One of 12 films with (110) faces is to be identified whose ionisation energy comes to 5.71 eV, within 0.08 eV. The candidates are calculated in turn with r2SCAN in VASP. All calculations use structures relaxed beforehand with PBEsol. The following table lists the candidates together with their band gap, taken from earlier calculations.

| candidate | crystal structure | film | band gap (eV) |
|---|---|---|---|
| HfSiO4(110) | I4_1/amd | 9.3 Å | 5.080 |
| CaH2(110) | fluorite | 5.7 Å | 1.867 |
| LiAsSe2(110) | C2/m | 10.8 Å | 0.677 |
| GaCuTe2(110) | I-42d | 6.4 Å | 0.396 |
| Si2N2O(110) | Cmc2_1 | 9.4 Å | 4.217 |
| Sb2AsS2(110) | C2/m | 11.0 Å | 0.465 |
| MgCdTe2(110) | I-42d | 11.4 Å | 2.433 |
| AgAsPI(110) | Pmm2 | 5.5 Å | 0.546 |
| AlN(110) | zinc blende | 6.2 Å | 2.971 |
| CdO(110) | zinc blende | 5.4 Å | 1.032 |
| CdGeAs2(110) | I-42d | 8.4 Å | 0.732 |
| CaCl2(110) | fluorite | 9.4 Å | 5.207 |

Earlier results for films with (110) faces show that those with a larger band gap mostly have a higher ionisation energy. This guides the choice of the next candidate.

1. The search begins with CdGeAs2(110). Its ionisation energy is 5.18 eV.
2. The value lies below the target. Choosing a larger band gap, the next candidate is CdO(110) at 1.032 eV, giving 5.66 eV.

The crystal sought has thereby been found, after two runs in total.